### Setting the band gap of BaSn2PbO6 (Amm2) by means of the biaxial strain in the (100) plane

This section determines the biaxial strain in the (100) plane at which BaSn2PbO6 (Amm2) has a band gap of 3.09 eV, to within 0.03 eV, using GLLB-SC calculations in GPAW 26.7.0. All structures had first been relaxed using r2SCAN. Only a fixed set of settings could be run, namely -4.5, -3, -1.5 and 0 %.

At -1.5 %, the first calculation yielded 3.27 eV. Too high a value and no indication of direction led to a second run, at -4.5 %, which yielded 3.60 eV.

A straight line through the last two runs reaches the target at about +0.1 %. The nearest available setting is 0 %, and it gave 3.08 eV. Since this value lies within the tolerance, no further runs were needed, and the search took three runs in total.

The runs described above are listed below in the order in which I carried them out.

```
strain (%)  band gap (eV)
-1.5                 3.27
-4.5                 3.60
0                    3.08
```